## Selecting from tin vacancies in crystals that contain tin a crystal of given defect formation energy

To identify, among 15 tin vacancies in crystals that contain tin, a crystal with a defect formation energy of 1.938 eV to within 0.090 eV, PBEsol calculations in GPAW 26.7.0 are carried out for one candidate after another.

For each candidate the outward shift of the neighbours has been computed before, and the results are set out here.

```
candidate,crystal structure,defect,mean outward shift of neighbours (Å)
CuPtSn2,P-6m2,"Sn vacancy (next to 6 Pt), cell of 31 atoms",0.03
Si3Ge2Sn,P3m1,"Sn vacancy, +1% biaxial strain in the (0001) plane, cell of 23 atoms",-0.79
CdSnO3,R32,"Sn vacancy, cell of 29 atoms",0.21
Si5Sn2C,Cmm2,"Sn vacancy, cell of 31 atoms",-0.26
Si5Ge7Sn2,Imm2,"Sn vacancy, cell of 27 atoms",-0.55
K4SnTe4,P-43m,"Sn vacancy, cell of 35 atoms",0.52
SiGe2Sn,R3m,"Sn vacancy, cell of 27 atoms",-0.54
GeSn,P3m1,"Sn vacancy (next to 4 Ge), cell of 31 atoms",-0.72
Si2GeSn,Pmm2,"Sn vacancy, +1.5% biaxial strain in the (001) plane, cell of 31 atoms",-0.42
Si7Sn2C,Cm,"Sn vacancy (site 2 of 2), cell of 29 atoms",-0.62
SiGe7Sn4,P3m1,"Sn vacancy (site 3 of 4), cell of 35 atoms",-0.62
Si5Sn3,Cmm2,"Sn vacancy (next to 3 Si and 1 Sn), cell of 31 atoms",-0.43
Ge7Sn,P3m1,"Sn vacancy, cell of 31 atoms",-0.54
SnGeSiC,P3m1,"Sn vacancy, cell of 35 atoms",0.33
Si4GeSn2C5,P3m1,"Sn vacancy (site 2 of 2), cell of 35 atoms",0.05
```

In earlier results for tin vacancies in crystals that contain tin, the outward shifts of the neighbours and defect formation energies have mostly risen together, a larger outward shift of the neighbours usually meaning a higher defect formation energy. The selection follows this pattern. First in line is the Sn vacancy in K4SnTe4, with a calculated defect formation energy of 3.475 eV. The value lies above the target, and the Sn vacancy in CdSnO3, whose outward shift of the neighbours of 0.21 Å is smaller, is tried next. The result is 10.462 eV. That the Sn vacancy in CdSnO3 moves the result away from the target indicates that the outward shift of the neighbours is only a partial guide. The search is continued. Being too high, the result points towards a smaller outward shift of the neighbours. The choice falls on the Sn vacancy in Si3Ge2Sn (−0.79 Å), which gives 1.849 eV. This is the crystal that was sought, and the search ends after three runs.